Which of these 9 crystals of two elements has a maximum atomic spin moment of 0.8 μB, within 0.1 μB? The maximum atomic spin moment is calculated for one candidate at a time with PBE in SIESTA 5.4.2. The structures come from an earlier relaxation with PBEsol. We have the density of states near the Fermi level for all candidates from earlier calculations. They are listed here.

```
candidate   structure  DOS within 0.2 eV of the Fermi level (states/eV per atom)
CoCu3            Cmcm                                                       0.75
Co5Ru3           P3m1                                                       1.00
Ni2Pd          I4/mmm                                                       1.60
CrSn2          P6_222                                                       0.66
FeNi3            P2/m                                                       1.06
FeNi             Fmmm                                                       0.83
Ni3Pt      Cu3Au type                                                       1.56
MnSe        rock salt                                                       0.52
FeCo             P2/c                                                       0.90
```

Earlier results for crystals of two elements show that those with a higher density of states near the Fermi level mostly have a smaller maximum atomic spin moment. We use this to choose the next candidate.

The first candidate is FeCo. Its maximum atomic spin moment comes out at 2.6 μB. The last result sits above the target. Next comes Ni3Pt, with its higher density of states near the Fermi level of 1.56 states/eV per atom, and it gives 0.7 μB. Found it after two runs. The search ends.